Target: a shear modulus of 48.9 GPa, within 3.0 GPa, among 12 crystals that contain oxygen. Method: MACE-MPA-0 in MACE 0.3.16, one candidate per run.

The following values of formation energy come from earlier calculations on the candidates.

| candidate | structure | formation energy (eV/atom) |
|---|---|---|
| CdCu2SnO4 | P312 | -1.1474 |
| SnPb3O | Pm-3m | -0.3661 |
| Ag2HgO2 | I4/mmm | -0.1853 |
| BaNb2SnO6 | P4/mmm | -2.4463 |
| La2ScGaO6 | P2_1/c | -3.2650 |
| Li2TaNbO6 | R-3 | -2.7439 |
| ZrHfGe2O8 | I-4 | -2.7315 |
| KZn4AsO3 | P-6m2 | -1.0610 |
| Zn7CdO8 | Amm2 | -1.5036 |
| ScGaIn6O12 | R3 | -1.9793 |
| Al4SiO8 | C2/m | -3.0769 |
| La2ScGaO6 | Fm-3m | -3.1478 |

Earlier results for crystals that contain oxygen show that those with a higher formation energy mostly have a lower shear modulus. This guides the choice of the next candidate.

La2ScGaO6 (P2_1/c) is calculated first, and its shear modulus is 74.3 GPa.

The value is too high, so the search turns to a higher formation energy: BaNb2SnO6, at -2.4463 eV/atom, gives 49.2 GPa.

The deviation is within the tolerance. The crystal sought has therefore been found after two runs.